We look for the pressure at which TaNbAsP (Imm2) has a density of 10.089 g/cm³, within 0.020 g/cm³, and run LDA calculations in VASP to find it. We can run the calculations only at 0, 2.5, 5, 7.5 and 10 GPa.

At 0 GPa, the first calculation yields 9.750 g/cm³. With the value too low, we turn to 2.5 GPa, because pressure raises the density. This run gives 9.869 g/cm³. A straight line through the last two runs reaches the target at about 7.1 GPa. The nearest available setting is 7.5 GPa, which gives 10.094 g/cm³. That is within the tolerance, so no further runs are needed.